**How the pressure must be set to reach the wanted median optical transition energy in Ti3Bi4O12 (I4/mmm)**

We seek the pressure at which Ti3Bi4O12 (I4/mmm) has a median optical transition energy of 6.27 eV (tolerance 0.01 eV). The median optical transition energy is calculated with r2SCAN, using VASP. We may carry out runs at 0, 2.5, 5 and 7.5 GPa and at no intermediate or additional settings.

Run 1 at 0 GPa: 6.02 eV. Since the first run was already at an end of the range and came out too low, all remaining settings lie on one side. 5 GPa is next and gives 6.19 eV. A straight line through the two latest results meets the target near 7.4 GPa, so the next run is at 7.5 GPa: 6.26 eV. This falls within the tolerance, which ends the search.